This report tracks a search: we vary the biaxial strain in the (11-20) plane for InB2P3 (R3) until its density reaches 3.868 g/cm³ within 0.009 g/cm³, calculating with PBE in GPAW 26.7.0. At present the workflow accepts just the settings -1, 0, +1 and +2 %.

The first result is 3.921 g/cm³, at 0 %. The last run leaves the value too high. It is known that stretching a crystal usually lowers its density. Accordingly, the next run takes +2 %, giving 3.808 g/cm³. The last two runs define a straight line that meets the target at roughly +0.9 %. We take +1 %, the nearest available setting, and obtain 3.865 g/cm³. This is within the tolerance, so the search ends.